**Tuning the volume per atom of CuI (wurtzite) by strain along [0001] under uniaxial stress**

At which strain along [0001] under uniaxial stress does the volume per atom of CuI (wurtzite) reach 27.89 Å³, within 0.02 Å³? Calculations with PET-OMat-S in UPET answer the question. Calculations are available only at 0, +1, +2 and +3 %.

Starting at 0 %, the result is 27.83 Å³.

So far the value is too low. It is known that stretching a crystal usually gives it more volume, and this points to +1 % as the next setting. The calculation there gives 27.94 Å³. The search ends without a match. Between 0 % and +1 %, two adjacent settings, the result crosses the target of 27.89 Å³, although neither comes within the tolerance. Of the two, +1 % comes closest with 27.94 Å³. Interpolating linearly gives a setting of about +0.5 %.